**Adjustment of pressure to reach a set lattice parameter c for MgZnO2 (P-4m2)**

The aim was to find the pressure at which the lattice parameter c of MgZnO2 (P-4m2) reached 4.3733 Å, within 0.0100 Å. This was determined by calculations with AM05 in ABINIT. Calculations could be carried out only at 0, 4, 8 and 12 GPa.

At 0 GPa, the starting point, the result was 4.4896 Å. It was known that pressure usually shortens the lattice parameters. As the value was too high, 4 GPa was chosen next, and it gave 4.4303 Å. The straight line through the two most recent results crossed the target near 7.8 GPa. At 8 GPa, the nearest available setting, the result was 4.3696 Å. The result at 8 GPa, 4.3696 Å, met the target of 4.3733 Å, which ended the search after three runs.